We look for a crystal among 9 single layers with an effective hole mass of 0.56 mₑ, to within 0.09 mₑ. Each run covers one candidate, with GLLB-SC in GPAW. The crystal structures were relaxed beforehand with LDA.

The band gap of each candidate is known from earlier calculations:

```
candidate    band gap (eV)
PtSnSe4                1.5
TiPbBr6                2.4
GaIn3Se3S              2.6
Pt2Sn2Se5S3            1.4
Ga4N3Cl3               4.5
Ba2GeSnSe4             0.8
PtSnS4                 2.1
Ba2GeSnTe4             0.7
SnSe                   1.2
```

Among single layers, a larger band gap has mostly gone with a larger effective hole mass in earlier results, and the choice follows this.

We start with Ba2GeSnSe4. Its effective hole mass comes out as 0.26 mₑ.

The result is below the target, so the next candidate has a larger band gap. SnSe, at 1.2 eV, gives 0.09 mₑ.

Contrary to the rule of thumb, SnSe moved the result away from the target. Band gap alone does not decide it, and we go on. Since the value is too low, we pick PtSnSe4, whose band gap is larger at 1.5 eV. The result is 0.46 mₑ.

Below target. The next candidate, PtSnS4, has a larger band gap of 2.1 eV and gives 0.51 mₑ.

PtSnS4 gives 0.51 mₑ, which meets the target of 0.56 mₑ. Total: four runs.